Which pressure brings the density of Re7Mo3 (P3m1) to 18.030 g/cm³, give or take 0.020 g/cm³? Runs with PBEsol in VASP 6.6.1 settle it. The available runs cover 0, 2.5, 5, 7.5 and 10 GPa and nothing in between.

The first run, at 0 GPa, gives 17.771 g/cm³. The value so far is too low. Since pressure raises the density, the next setting to try is 2.5 GPa, which gives 17.899 g/cm³. The last two results, joined by a straight line, suggest about 5.1 GPa. At 5 GPa, the nearest setting on offer, the value is 18.024 g/cm³. This lies close enough to the target to end the search.